## Finding a crystal with a set minimum direct gap among crystals that contain gallium

We are looking among 10 crystals that contain gallium for one with a minimum direct gap of 3.052 eV, to within 0.100 eV. Each candidate is calculated separately with r2SCAN in the unnamed plane-wave code. For each candidate, the volume per atom is known from earlier calculations and is given in the following table.

\begin{tabular}{lrr}
\hline
candidate & structure & volume per atom (Å³) \\
\hline
AlGaBN3 & P3m1 & 9.27 \\
Al2Ga4As3P3 & P3m1 & 21.55 \\
AlGa3Sb4 & Amm2 & 29.00 \\
AlGaInAs3 & Imm2 & 24.60 \\
AlGaIn2P4 & R3m & 23.00 \\
YGa2In3N6 & P3m1 & 11.89 \\
Ga6S7 & P2\_1/m & 19.22 \\
AlGa2N3 & P6\_3mc & 11.05 \\
MgAlGaSe4 & I-4 & 25.62 \\
Al4GaN5 & I-4 & 10.61 \\
\hline
\end{tabular}

Among crystals that contain gallium, a larger volume per atom mostly goes with a smaller minimum direct gap, according to earlier results. This tells us where to look first. For YGa2In3N6, the first candidate, the minimum direct gap is 1.310 eV. Too low. The next candidate is AlGaBN3, with a smaller volume per atom of 9.27 Å³, and it gives 3.815 eV. Drawing a straight line through the last two points, we expect the target near a volume per atom of 10.07 Å³. So we take Al4GaN5 (10.61 Å³) and get 4.239 eV. The value for Al4GaN5 moved the wrong way, which shows that the volume per atom is not the whole story. We keep going. To bring the value down we choose a larger volume per atom: AlGa2N3 has 11.05 Å³ and gives 2.996 eV. That is close enough to 3.052 eV, and this crystal is the one we were after.